We're looking among 10 crystals with the zinc-blende structure for one with an effective hole mass of 0.19 mₑ, to within 0.03 mₑ. We work through them one by one, using GLLB-SC in GPAW. All structures had already been relaxed with r2SCAN before these calculations. From earlier calculations we already know the band gap for every candidate. The table lists them.

| candidate | band gap (eV) |
|---|---|
| GaP | 2.543 |
| BSb | 1.117 |
| BN | 6.639 |
| CuCl | 2.537 |
| AlAs | 2.514 |
| CdSe | 1.383 |
| CuBr | 2.144 |
| AlP | 2.777 |
| SnC | 1.116 |
| CuI | 2.614 |

Here's a helpful pattern: among crystals with the zinc-blende structure, the band gap and the effective hole mass tend to rise together. A larger band gap mostly means a larger effective hole mass.

We begin with CuBr and get an effective hole mass of 0.59 mₑ.

Since the result is above the target, we pick SnC with its smaller band gap of 1.116 eV. That gives 0.12 mₑ.

Fitting a straight line through the last two results, we'd want a band gap of roughly 1.269 eV. CdSe comes closest among the rest at 1.383 eV. It gives 0.24 mₑ.

The value being too high, the search turns to BSb, which has a smaller band gap (1.117 eV). Its calculated value is 0.20 mₑ.

So the search stops here: this crystal is the one, found after four runs.